The share of Ta replaced by Bi at which Ta2O5 (Cmmm) reaches a target lattice parameter a

At which share of Ta replaced by Bi does the lattice parameter a of Ta2O5 (Cmmm) come to 3.821 Å, within 0.002 Å? We determine this with HISS+SOC in the unnamed plane-wave code. The available settings are 0, 8.33, 12.5 and 25 %, and no others.

We start at 8.33 % and obtain 3.837 Å.
To find the direction from a value that is too high, we add a run at 12.5 %, which yields 3.844 Å.
The last step goes the wrong way, so we turn to 0 %, on the other side, and obtain 3.822 Å.
With this value inside the tolerance, no further run is needed.